Finding the strain along [001] under uniaxial stress for a target mean nearest-neighbour distance in Ni2CuAg3Sn2 (Pm)

This search concerns Ni2CuAg3Sn2 (Pm) and its mean nearest-neighbour distance. The target is 2.6654 Å, with a tolerance of 0.0005 Å. The setting to vary is the strain along [001] under uniaxial stress, and the runs use PBEsol in VASP 6.6.1. Runs can be carried out at -1, 0, +1 and +2 % and at no other settings.

At 0 %, the first run gives 2.6628 Å.
The current value is too low. From physics, stretching a crystal usually moves its atoms apart. The search therefore moves to +2 %. This run gives 2.6674 Å.
A straight line through the last two runs reaches the target at about +1.1 %. The nearest available setting is +1 %. It gives 2.6655 Å.
The result falls inside the tolerance. The search is complete.